This search looks for a density of 5.0 g/cm³, within 0.3 g/cm³, among 10 crystals of four elements, calculating one candidate at a time with PET-OMat-S in UPET 0.3.1.

Known mean atomic masses of the candidates:

| candidate | structure | mean atomic mass (u) |
|---|---|---|
| AlInCu2Au2 | P-6m2 | 110.47 |
| CdHgTeS | Pmm2 | 118.16 |
| HfVWC2 | R3m | 87.46 |
| Cs2SnPbI6 | P4/m | 135.31 |
| Ca2ZrVO6 | P4/mmm | 31.83 |
| GaBPN | Pmn2_1 | 31.38 |
| GaAgTeS | Aem2 | 84.31 |
| TiWSi2O8 | Pmm2 | 34.66 |
| ScAl2GaP4 | Pm | 36.57 |
| Al8CoCu2Ru | I4/mmm | 41.91 |

In earlier results for crystals of four elements, those with a higher mean atomic mass mostly have a higher density. The choice of candidate follows this trend.

The search starts with Ca2ZrVO6, which gives 4.1 g/cm³. A higher mean atomic mass should raise the result, so Al8CoCu2Ru (41.91 u) follows and gives 4.3 g/cm³. The last two results, joined by a straight line, place the target at a mean atomic mass of about 77.19 u. GaAgTeS, at 84.31 u, is nearest and gives 5.2 g/cm³. That matches the target of 5.0 g/cm³, so this is the crystal sought. The search ends after three runs.